This section describes a search among 9 crystals of space group I-4 that contain selenium for an effective hole mass of 0.310 mₑ, with a tolerance of 0.020 mₑ. Calculations are performed with GLLB-SC in GPAW, one candidate at a time. Relaxed structures from PBEsol served as input for the calculations reported here.

Earlier calculations provide the minimum direct gap for each candidate. These values are collected below.

```
candidate   minimum direct gap (eV)
Zn5Te4Se                      2.074
CdGePbSe4                     2.681
Cd5Te4Se                      1.399
TiZnCdSe4                     2.080
AlGaCu2Se4                    1.680
Mg5Te4Se                      4.490
CdHgSnSe4                     1.052
GeSnSe4                       2.289
AlInCu2Se4                    1.366
```

The choice of candidates is guided by earlier results for crystals of space group I-4 that contain selenium, in which a larger minimum direct gap mostly goes with a larger effective hole mass.

The calculation of GeSnSe4 is carried out first and gives 0.438 mₑ. This result is above the target, so a crystal with a smaller minimum direct gap is taken next: AlGaCu2Se4, whose minimum direct gap is 1.680 eV. It gives 0.307 mₑ. The target is thereby met within the tolerance, and this crystal is taken as the one looked for.